At which share of Sn replaced by Ti does the density of states near the Fermi level of AuSn (NiAs type) reach 0.59 states/eV per atom, within 0.01 states/eV per atom? We answer this with PBEsol calculations in VASP 6.6.1. Runs are possible only at 0, 6.25, 12.5 and 25 %, so the answer is limited to these settings.

The search begins at 6.25 %, which gives 0.45 states/eV per atom. This is too low, and one run does not show which way to go. A second run at 0 % gives 0.34 states/eV per atom.

The straight line through the last two results meets the target at roughly 14.2 %. Running at the nearest setting, 12.5 %, gives 0.54 states/eV per atom. Since the last step fell short, we go on to 25 %, which returns 0.59 states/eV per atom. This meets the target: at 25 % the value is 0.59 states/eV per atom, after four runs.

All runs so far are collected below in the order they were carried out.

| share replaced (%) | DOS within 0.4 eV of the Fermi level (states/eV per atom) |
|---|---|
| 6.25 | 0.45 |
| 0 | 0.34 |
| 12.5 | 0.54 |
| 25 | 0.59 |